Which of 13 crystals of four elements has a minimum direct gap of 4.336 eV, within 0.100 eV? We calculate the minimum direct gap for one candidate at a time, with LDA in GPAW 26.7.0. The crystal structures were relaxed beforehand with a different method, r2SCAN. Here are the candidates with their mean atomic mass, which is already known.

```
candidate	mean atomic mass (u)
BaZr2SnO6 (Pmm2)	53.45
GaInTeSe (Ima2)	97.78
HfSiSn2O8 (Cmmm)	47.67
Ba3Ti2PbO9 (Cmmm)	57.26
ZrIn2PbO6 (R32)	62.41
MgZn2Hg2S5 (Imm2)	71.65
Y2InCu3O6 (C2/m)	48.27
Y2SiGeO7 (Cm)	35.50
Mg3HgSe2S2 (P3m1)	61.95
ZrHfSnO6 (P3m1)	53.82
Al2InSb2As (Cm)	81.20
Lu3Y3Ta2O14 (C2)	62.61
TiAl2PbO6 (P4/mmm)	40.50
```

Earlier results for crystals of four elements show a pattern. Those with a higher mean atomic mass mostly have a smaller minimum direct gap. This guides the choice of the next candidate.

Y2InCu3O6 comes first. It gives 1.904 eV. The result is below the target. We turn to a crystal with a lower mean atomic mass: Y2SiGeO7, at 35.50 u. Its result is 4.367 eV. That matches the target of 4.336 eV. The search ends here, after two runs.